Tuning the density of GeO2 (rutile) by biaxial strain in the (001) plane

For GeO2 (rutile), the biaxial strain in the (001) plane is sought at which the density equals 6.022 g/cm³ to within 0.010 g/cm³. The calculations employ rigid-ion Morse and were run in LAMMPS. The available settings are limited to -0.8, 0, +0.8 and +1.6 %, and calculations at intermediate values are not possible.

The initial run was made at 0 % and produced 6.159 g/cm³.

Because stretching a crystal usually lowers its density, a value that is too high indicates which side of the range to pursue. The run at +1.6 % was chosen on that basis and yields 6.024 g/cm³.

The search is therefore complete, having required two runs in total.